### The minimum direct gap of films with (100) faces and the search for a target value

This section identifies which of 12 films with (100) faces has a minimum direct gap of 1.886 eV, within 0.100 eV. We calculated candidates one by one with r2SCAN+D3(BJ)-ATM in the unnamed code.

The table below lists the mean nearest-neighbour distance of each candidate from earlier calculations.

| candidate | crystal structure | film | mean nearest-neighbour distance (Å) |
|---|---|---|---|
| In2AgAsSe2(100) | I-4m2 | 4.3 Å | 2.545 |
| AgSbS(100) | Pnma | 18.5 Å | 2.455 |
| ZnHg2TeS2(100) | Imm2 | 8.6 Å | 2.405 |
| Ag2S3(100) | Fdd2 | 12.0 Å | 2.223 |
| Ba2ZrO4(100) | I4/mmm | 10.4 Å | 2.233 |
| Li2MgZrO4(100) | I-4m2 | 6.3 Å | 2.042 |
| BiVO4(100) | I4_1/amd | 11.0 Å | 1.804 |
| Sr3Ca3Ti6Se4O14(100) | – | 8 Å, Se at the surface | 2.086 |
| ZrSO(100) | P4/nmm | 10.7 Å | 2.304 |
| MgGeN2(100) | Pna2_1 | 13.8 Å | 1.869 |
| BaZrO3(100) | I4/mcm | 9.0 Å | 2.150 |
| ScHfTaO6(100) | P4_2nm | 9.6 Å | 1.951 |

Among films with (100) faces, a larger mean nearest-neighbour distance mostly goes with a smaller minimum direct gap, according to earlier results. This trend guided the search.

1. The first candidate is Li2MgZrO4(100). Its minimum direct gap is 3.437 eV.
2. The value is too high. The next candidate, ZrSO(100), has a larger mean nearest-neighbour distance of 2.304 Å and gives 1.866 eV.

The result is within the tolerance, so the search ends with this crystal after two runs.